**Finding the strain along [100] under uniaxial stress that gives VMo3Te4Se4 (Cm) a prescribed density**

For VMo3Te4Se4 (Cm), the density depends on the strain along [100] under uniaxial stress. The aim is to find the setting that gives 6.96 g/cm³ within a tolerance of 0.01 g/cm³, and r2SCAN+rVV10 calculations in VASP are used for this. Calculations can be carried out at the following settings only: -0.5, 0, +0.5 and +1 %.

At 0 %, the calculation yields 6.98 g/cm³.

The next setting is fixed by the observation that stretching a crystal usually lowers its density. As the present value is too high, the run is made at +1 %. It gives 6.93 g/cm³.

A straight-line estimate from the last two runs gives approximately +0.40 %. The nearest possible setting, +0.5 %, is taken, and a value of 6.96 g/cm³ results.

The target of 6.96 g/cm³ is thus met at +0.5 %, where 6.96 g/cm³ is obtained. In all, three runs were needed.